Screening gallium-doped crystals that contain oxygen by change in volume per atom

Question: which of 9 gallium-doped crystals that contain oxygen has a change in volume per atom of 2.263 %, within 0.200 %? We calculate the change in volume per atom one candidate at a time, using PBEsol in VASP 6.6.1. Earlier calculations cover the distance to the site's neighbours of each candidate. The values are collected in this table.

```
candidate	crystal structure	defect	mean distance to neighbours (Å)
Mg3Zn5O8	P3m1	Ga-doped, cell of 48 atoms	1.895
Sn2TiO4	P4_2/mbc	Ga-doped, cell of 28 atoms	2.008
Al2O3	C2/m	Ga-doped, cell of 30 atoms	1.995
CO2	P3_121	Ga-doped, cell of 27 atoms	1.804
HfSiO4	F-43m	Ga-doped, cell of 24 atoms	1.811
Mg2Zn3O5	Imm2	Ga-doped, cell of 30 atoms	1.892
MgZnO2	I-42d	Ga-doped, +0.75% biaxial strain in the (001) plane, cell of 32 atoms	1.898
GeNi2O4	spinel	Ga-doped, cell of 28 atoms	1.880
Si3GeO8	Cmmm	Ga-doped, cell of 24 atoms	1.927
```

Earlier results for gallium-doped crystals that contain oxygen show a trend. Those with a larger distance to the site's neighbours mostly have a smaller change in volume per atom. We use this to guide the choice.

For Ga-doped Sn2TiO4, the first candidate, we get -1.689 %. Since the value is too low, we look for a smaller distance to the site's neighbours. Ga-doped Si3GeO8 has 1.927 Å. It gives 3.430 %. The result is above the target. The next candidate should have a larger distance to the site's neighbours. We take Ga-doped Al2O3, whose distance to the site's neighbours is 1.995 Å, and get 1.167 %. Result: no match found. The search rule and the data so far put the distance to the site's neighbours of the wanted crystal between 1.927 Å and 1.995 Å. Every remaining candidate falls outside that range. Closest result: Ga-doped Al2O3, 1.167 %.